I want to find the biaxial strain in the (010) plane at which the volume per atom of Co3NiSiGe (Pm) reaches 11.587 Å³, within 0.030 Å³, using PBE calculations in the unnamed code. My runs have to be done at one of 0, +1.5, +3 and +4.5 %.

Run 1 at 0 %: 11.228 Å³.

So far the result is too low. I know that stretching a crystal usually gives it more volume, so the next setting to try was +1.5 %. It gave 11.413 Å³.

The last two runs, joined by a straight line, point to about +2.9 %. The closest I can take is +3 %, which gives 11.593 Å³.

This is within tolerance, so the search ends after three runs.